## Screening crystals of space group Pm for a wanted Young's modulus

The question here is which of 14 crystals of space group Pm has a Young's modulus of 286.63 GPa, within 9.00 GPa. We calculate the Young's modulus for one candidate at a time with MACE-MPA-0 in MACE 0.3.16. For each candidate, the volume per atom is already known from earlier calculations:

| candidate | volume per atom (Å³) |
|---|---|
| Li4Zn2SiGeO8 | 11.01 |
| Ni3PdGe4 | 14.42 |
| Ni7PtSi6Ge2 | 12.91 |
| Mn3Co4WP4 | 11.42 |
| Ni4Pt4Si5Ge3 | 14.35 |
| Si5Ge5Pb2 | 24.76 |
| Ti3IrSi4 | 14.28 |
| Zr4HfVN6 | 11.65 |
| V3Mn3Sn2 | 14.89 |
| TiTaTe2Se2 | 27.56 |
| Si2PbN4 | 12.34 |
| AlGaIn2O6 | 11.60 |
| ZrSi2SnO8 | 10.40 |
| In3SbAsP | 30.64 |

In earlier results for crystals of space group Pm, the crystals with a lower Young's modulus were mostly the ones with a larger volume per atom, so we use the volume per atom to guide the search. The first candidate is AlGaIn2O6, and its Young's modulus comes out as 194.97 GPa. The result is below the target, so we move to a smaller volume per atom and try Li4Zn2SiGeO8, at 11.01 Å³. It gives 115.82 GPa. The result for Li4Zn2SiGeO8 went the wrong way, so the volume per atom alone does not decide it. We continue with the search. To bring the value up, we choose a crystal with a smaller volume per atom, namely ZrSi2SnO8 (10.40 Å³). The result is 286.38 GPa. The result falls inside the tolerance, so this crystal is the one we were after.